# Strain along [111] under uniaxial stress as a means of setting the volume per atom of AlIn3P4 (P-43m)

At which strain along [111] under uniaxial stress does the volume per atom of AlIn3P4 (P-43m) reach 24.035 Å³, within 0.020 Å³? This was determined by r2SCAN calculations in the unnamed code. Calculations are available only at -3, -2, -1 and 0 %.

The search begins at 0 %, where the result is 24.309 Å³.

The result up to this point is too high. Given that stretching a crystal usually gives it more volume, the setting -2 % is taken next, and it gives 24.045 Å³.

The tolerance is satisfied with this run, which concludes the search after two runs.